## Search among crystals of space group I-42d for a given mean nearest-neighbour distance

Task: find, among 17 crystals of space group I-42d, a crystal whose mean nearest-neighbour distance is 2.4396 Å (tolerance 0.0300 Å). Method: PBE, program: CP2K 2026.2, one candidate per run. For each candidate, the mean atomic mass is already available:

| candidate | mean atomic mass (u) |
|---|---|
| MnCdTe2 | 105.6 |
| CuBS2 | 34.6 |
| MgSiAs2 | 50.6 |
| GeO2 | 34.9 |
| ZnSnAs2 | 83.5 |
| SiPbC2 | 64.8 |
| LiAgF2 | 38.2 |
| ZnCl2 | 45.4 |
| ZrSe2 | 83.1 |
| AgInTe2 | 119.5 |
| CdSnAs2 | 95.2 |
| ZnSnP2 | 61.5 |
| GeSnN2 | 54.8 |
| ZnGeP2 | 50.0 |
| HfSe2 | 112.1 |
| MgSnAs2 | 73.2 |
| MgHfAs2 | 88.2 |

Earlier results for crystals of space group I-42d show that those with a higher mean atomic mass mostly have a larger mean nearest-neighbour distance. This guides the choice of the next candidate. For CuBS2, the first candidate, the calculated mean nearest-neighbour distance is 2.0407 Å. The value is below the target. The next candidate, MgSnAs2, has a higher mean atomic mass of 73.2 u and yields 2.6585 Å. A line through the last two points meets the target at a mean atomic mass of about 59.5 u. ZnSnP2, with 61.5 u, lies closest and yields 2.4457 Å. The result is within the tolerance, so this is the crystal that was looked for.